**Search over pressure for a target minimum direct gap in YAgSeO (R3m)**

Sought here is the pressure at which YAgSeO (R3m) attains a minimum direct gap of 0.80 eV, within 0.05 eV, as calculated with PBE in Quantum ESPRESSO 7.5. All calculations use structures relaxed beforehand with PBEsol. Runs are restricted to 0, 4, 8, 12 and 16 GPa, and no intermediate settings can be computed.

Starting at 12 GPa, the calculation yields 1.10 eV. One run leaves the direction open, and the value is too high. The second run, at 8 GPa, gives 0.90 eV. At 4 GPa, beyond the last setting in the same direction, the result is 0.67 eV. Here no available setting meets the tolerance. The target of 0.80 eV falls between the results for the adjacent settings 4 GPa and 8 GPa. The closest result is 0.90 eV, from 8 GPa. On a straight line between the two, the target would lie at about 6.3 GPa.

The table below gives every run in the order of execution.

| pressure (GPa) | minimum direct gap (eV) |
|---|---|
| 12 | 1.10 |
| 8 | 0.90 |
| 4 | 0.67 |